The question is which of 10 crystals of space group C2 has a formation energy of −0.4210 eV/atom, within 0.0500 eV/atom. The formation energy is calculated for one candidate at a time with LDA in CP2K 2026.2. Earlier calculations give the volume per atom of each candidate, as listed below.

| candidate | volume per atom (Å³) |
|---|---|
| Cd2Sn2AsP3 | 25.019 |
| CsRbLa2Si8 | 23.114 |
| Cd2SeS | 25.909 |
| CaMg5N4 | 12.762 |
| SiGe2Sn3N8 | 12.309 |
| Ga4N3F3 | 10.549 |
| SnSiO4 | 16.472 |
| Sc2GaInN4 | 10.914 |
| Zn2Sn2SbP3 | 23.509 |
| AlGa2As2P | 21.390 |

Among crystals of space group C2, a larger volume per atom has mostly gone with a higher formation energy in earlier results. The choice of candidates follows this trend. A first calculation, for CsRbLa2Si8, yields a formation energy of −0.1653 eV/atom. This is too high, so a crystal with a smaller volume per atom is next: SnSiO4, with 16.472 Å³. It gives −2.1929 eV/atom. According to a straight line through the last two points, a volume per atom of about 22.276 Å³ should meet the target. The closest remaining choice, AlGa2As2P at 21.390 Å³, gives −0.4170 eV/atom. Here the search stops, since this crystal meets the target within the tolerance.